Among 12 crystals that contain germanium, we look for one with a minimum direct gap of 3.8 eV, within 0.2 eV, calculating the minimum direct gap with LDA in Quantum ESPRESSO for one candidate at a time. We used structures that had previously been relaxed with PBEsol. The mean atomic mass is already known for every candidate and is listed below.

```
candidate  structure  mean atomic mass (u)
Si3GeO8         Immm                  23.7
SiGe        wurtzite                  50.4
Si5GeN8         R-3m                  23.2
Ru4Si3Ge          R3                  70.1
Si2GeSnO8       Imm2                  31.3
Sr2Ge           Pnma                  82.6
GeC2O6          C222                  21.4
TaNbGeO6      P4_2nm                  49.2
Zr2GeO6         C222                  39.0
GeC5            P3m1                  22.1
Si3GeSnC3         C2                  39.0
Ge2SiN4           Cc                  32.8
```

For crystals that contain germanium, earlier results indicate that the minimum direct gap is mostly smaller where the mean atomic mass is higher. We rely on this when choosing candidates.

1. For TaNbGeO6, the first candidate, we obtain 0.9 eV.
2. This is too low, so we turn to a crystal with a lower mean atomic mass: GeC2O6, whose mean atomic mass is 21.4 u. It gives 4.3 eV.
3. Drawing a straight line through the last two points, we expect the target at a mean atomic mass of roughly 25.5 u. Si3GeO8, at 23.7 u, is the nearest of those remaining and gives 3.8 eV.

This is within the tolerance of the target value, so this crystal is the one we were looking for, found after three runs.